### Share of Se replaced by S as a handle on the lattice parameter b of WMo3Te2Se6 (Pm)

Here's the question: at which share of Se replaced by S does the lattice parameter b of WMo3Te2Se6 (Pm) reach 3.221 Å, to within 0.005 Å? We answer it with SevenNet-l3i5+D3(BJ) calculations in SevenNet. Before guessing, remember that the setting can only be 0, 33.3, 83.3 and 100 %, because those are the runs we are able to do.

The first run, at 83.3 %, gives 3.235 Å. Since the value is above the target and one run doesn't show the direction, we add a second run at 100 %, which gives 3.212 Å. That leaves us with no match. The neighbours 83.3 % and 100 % straddle 3.221 Å without either meeting the tolerance. Closest is 100 %, with 3.212 Å. If we just draw a straight line between their results, it reaches 3.221 Å around 93 %.